# Selecting a crystal from point defects in crystals that contain tin by its change in volume per atom

Among 10 point defects in crystals that contain tin, we seek one whose change in volume per atom equals -1.1 % within 0.1 %, evaluating the candidates one after another with PBE+D3(BJ) in VASP. The candidates and their distances to the site's neighbours, known from earlier calculations, are listed below.

<table>
<tr><th>candidate</th><th>crystal structure</th><th>defect</th><th>mean distance to neighbours (Å)</th></tr>
<tr><td>ZrSnSeS3</td><td>P3m1</td><td>Bi-doped, cell of 24 atoms</td><td>2.715</td></tr>
<tr><td>MoSnS4</td><td>Pmmn</td><td>Br-doped, cell of 24 atoms</td><td>2.783</td></tr>
<tr><td>ReSnSeS3</td><td>P3m1</td><td>Ta-doped, cell of 24 atoms</td><td>2.511</td></tr>
<tr><td>HfSnSe2S2</td><td>P3m1</td><td>25% Sb</td><td>3.035</td></tr>
<tr><td>Sn4SeS7</td><td>Pm</td><td>Sb-doped, cell of 24 atoms</td><td>2.657</td></tr>
<tr><td>ZrTiSn2S8</td><td>P3m1</td><td>12.5% P</td><td>2.486</td></tr>
<tr><td>ZrSnSe4</td><td>P-3m1</td><td>Ti-doped, cell of 24 atoms</td><td>2.592</td></tr>
<tr><td>ZrSnTe4</td><td>P-3m1</td><td>Sb-doped, cell of 24 atoms</td><td>2.971</td></tr>
<tr><td>SnPbI4</td><td>R-3m</td><td>Sb-doped, cell of 24 atoms</td><td>3.136</td></tr>
<tr><td>Sn2SeS3</td><td>P3m1</td><td>N-doped, cell of 36 atoms</td><td>2.217</td></tr>
</table>

Previous results for point defects in crystals that contain tin suggest that their change in volume per atom mostly rises with the distance to the site's neighbours, being larger where the distance to the site's neighbours is larger. This relation guided which candidates were tried.

For the first candidate, Ta-doped ReSnSeS3, the calculation gives 0.0 %.

The value exceeds the target, so the next candidate has a smaller distance to the site's neighbours. This is N-doped Sn2SeS3, with 2.217 Å, and it gives -1.1 %.

Since this result lies within the tolerance, the crystal is the one sought, and no further candidates were needed.